Which of 11 crystals that contain sulfur had a density of 5.33 g/cm³, within 0.10 g/cm³? The density was calculated for one candidate at a time with PBE in GPAW. For each candidate, the mean atomic mass was known beforehand:

| candidate | mean atomic mass (u) |
|---|---|
| SnPb4SeS4 (Imm2) | 115 |
| SiGeSn2S8 (C2) | 50 |
| ZrMoS8 (P422) | 44 |
| Zn2TeS (P4/mmm) | 73 |
| Ag2As2Te3S3 (Cm) | 84 |
| Ga4Au4TeSe6S (Amm2) | 106 |
| In4Te2SeS (Cm) | 103 |
| Cd6SeS5 (P-3m1) | 76 |
| ZnCuSeS (P3m1) | 60 |
| HgSnPb4S6 (P-3m1) | 112 |
| MnZnSeS (P3m1) | 58 |

Previous calculations on crystals that contain sulfur had shown a tendency for the density to be higher when the mean atomic mass was higher. That tendency guided which candidate came next.

The calculation for Cd6SeS5, the first candidate, gave 5.99 g/cm³. Too high, and the search moved to a lower mean atomic mass, choosing ZnCuSeS (60 u), which gave 4.84 g/cm³. Fitting a straight line to the two latest results gave a mean atomic mass of about 67 u. The nearest remaining candidate, Zn2TeS with 73 u, yielded 5.89 g/cm³. That was where the search stopped. Both the earlier results and the guiding rule pointed to a mean atomic mass between 60 u and 73 u, but none of the remaining candidates sat in that window. ZnCuSeS had come closest, at 4.84 g/cm³.